The question is which pressure brings the volume per atom of Sc2AlGaO6 (R3) to 9.94 Å³, within 0.02 Å³. Calculations with PBEsol in VASP answer it. Runs are possible only at 0, 2.5, 5, 7.5 and 10 GPa.

Starting at 0 GPa yields 10.20 Å³. So far the result is too high. Since pressure lowers the volume per atom, the next setting is 5 GPa. It gave 9.94 Å³. This meets the target of 9.94 Å³ within the tolerance. The search stops after two runs.